## SnO2 (rutile): search over biaxial strain in the (001) plane for a target maximum zone-centre phonon frequency without LO shift

Goal: a maximum zone-centre phonon frequency without LO shift of 771 cm⁻¹ for SnO2 (rutile), within 3 cm⁻¹, by tuning the biaxial strain in the (001) plane. Calculations: PBEsol in Quantum ESPRESSO. The settings open to me are -3, -2, -1 and 0 %, and nothing else.

Run 1 at -1 %: 752 cm⁻¹. Too low. With a single point I cannot tell the direction, so I tried -3 % as well and got 787 cm⁻¹. Drawing a straight line through the last two points puts the target near -2.1 %. At -2 %, the nearest available, the result is 770 cm⁻¹. That meets the target: -2 % gives 770 cm⁻¹, after three runs in total.

Here are all the runs described above, in the order I made them.

| strain (%) | max. phonon at Γ, no LO shift (cm⁻¹) |
|---|---|
| -1 | 752 |
| -3 | 787 |
| -2 | 770 |